# Search over shear strain between [100] and [001] for a target band gap of GaAlAs2 (P-4m2)

We look for the shear strain between [100] and [001] that brings the band gap of GaAlAs2 (P-4m2) to 1.143 eV, to within 0.010 eV, with LDA calculations run in CP2K. The available settings are 0, +1.8, +3.6 and +5.4 %, and no others.

The run at +1.8 % comes first and returns 1.062 eV. That is too low, and one run does not show which way to go, so a second run follows at 0 %: 1.141 eV. That meets the target 1.143 eV within the tolerance. Search complete after two runs.